Calculations in the unnamed code with r2SCAN are used here. They should find the pressure at which CsLiCoF4 (P4/mmm) reaches a lattice parameter c of 6.63 Å, within 0.02 Å. For this search, the available settings are 0, 1.5, 3 and 4.5 GPa. Values in between cannot be calculated.

We start at 0 GPa. The result is 6.91 Å. Our value is too high. Because pressure usually shortens the lattice parameters, the search moves toward 1.5 GPa. That run gives 6.76 Å. Next comes a linear estimate. The last two runs point to about 2.8 GPa. At 3 GPa, the closest setting, the result is 6.64 Å. The result matches 6.63 Å within the tolerance. We stop here.